Selecting among crystals that contain indium by shear modulus

The runs below search 12 crystals that contain indium for one with a shear modulus of 27.73 GPa, within 2.00 GPa. Candidates are taken in turn, and each is calculated with PBEsol in the unnamed code.

Values of the formation energy for all candidates, taken from earlier calculations, appear in the following table.

```
candidate     structure  formation energy (eV/atom)
AlGa3InP5           R3m                       -0.38
AlInO3             R-3c                       -2.28
In4As3P            Amm2                       -0.19
Hf2InPt2Sb        I-42d                       -0.91
AlGaIn2Sb4          R3m                       -0.08
GaInAsP            Pmm2                       -0.26
In3NiPd            P3m1                       -0.34
InAg5               R32                       -0.05
Al3In3SbAs4P         Cm                       -0.27
YSc2InN4           P2/m                       -1.40
In2CuAsS2         I-4m2                       -0.38
Al2GaInCu4O8       C2/m                       -1.64
```

Since earlier results for crystals that contain indium show that those with a higher formation energy mostly have a lower shear modulus, the formation energy served as a guide in choosing the next candidate.

Calculating AlInO3 first yields a shear modulus of 73.78 GPa.

The result is too high. A crystal with a higher formation energy is chosen next, namely Hf2InPt2Sb, with -0.91 eV/atom, and the calculation gives 66.17 GPa.

Being above the target, this calls for a higher formation energy. The next candidate is therefore InAg5, whose formation energy of -0.05 eV/atom leads to 29.11 GPa.

With this the search ended, since this crystal meets the target of 27.73 GPa, after three runs in total.